We now ask at which biaxial strain in the (10-10) plane the density of Mg (hcp) reaches 1.84 g/cm³, to within 0.01 g/cm³, and we answer this with calculations using PET-OMAD-S in UPET. We should keep in mind that runs are possible only at -1.5, 0, +1.5 and +3 %.

At 0 %, the first calculation gives a value of 1.80 g/cm³.

To correct a value that is too low, we use the fact that stretching a crystal usually lowers its density. It points to -1.5 % as the next setting, for which we find 1.84 g/cm³. The result therefore lies close enough to the target of 1.84 g/cm³, and we stop after two runs.